Problem: which of 13 crystals of space group P-43m that contain sulfur has a shear modulus of 21.7 GPa within 2.0 GPa? The shear modulus is calculated one candidate at a time with PBEsol in VASP 6.6.1.

Values of mean nearest-neighbour distance for the candidates, from earlier calculations:

```
candidate  mean nearest-neighbour distance (Å)
Hg4Te3S                                   2.68
BeHg3S4                                   2.28
Hg4Se3S                                   2.60
Hg4SeS3                                   2.57
Cd4Te3S                                   2.66
Zn4SeS3                                   2.34
Be4Te3S                                   2.26
Mg3Ag2S4                                  2.51
Na3NbS4                                   2.48
Be4TeS3                                   2.16
Zn4Te3S                                   2.47
Li3TaS4                                   2.36
Rb4SnS4                                   2.82
```

For crystals of space group P-43m that contain sulfur, earlier results indicate that the shear modulus is mostly lower where the mean nearest-neighbour distance is larger. The search uses this as a guide.

Calculation begins with Cd4Te3S, which gives 14.6 GPa. Too low. Next: Hg4Se3S, with a smaller mean nearest-neighbour distance (2.60 Å). Result: 14.4 GPa. Contrary to the guide, Hg4Se3S moves the result away from the target. The mean nearest-neighbour distance is therefore not the only factor, and the search goes on. Since the value lies below the target, Mg3Ag2S4 is chosen for its smaller mean nearest-neighbour distance of 2.51 Å. It yields 17.0 GPa. From a straight line through the two latest results, the mean nearest-neighbour distance sought is about 2.35 Å, so Li3TaS4, whose mean nearest-neighbour distance of 2.36 Å is nearest among those remaining, is calculated next. It gives 6.6 GPa. The result for Li3TaS4 runs counter to the expected trend and moves away from the target, which shows that more than the mean nearest-neighbour distance is involved. Further candidates are calculated. Since the value lies below the target, Be4TeS3 is chosen for its smaller mean nearest-neighbour distance of 2.16 Å. It yields 56.9 GPa. A linear estimate gives about 2.30 Å for the mean nearest-neighbour distance required. Among the candidates not yet calculated, BeHg3S4 is closest at 2.28 Å. Its result is 22.9 GPa. This crystal is the one sought, and the search ends after six runs.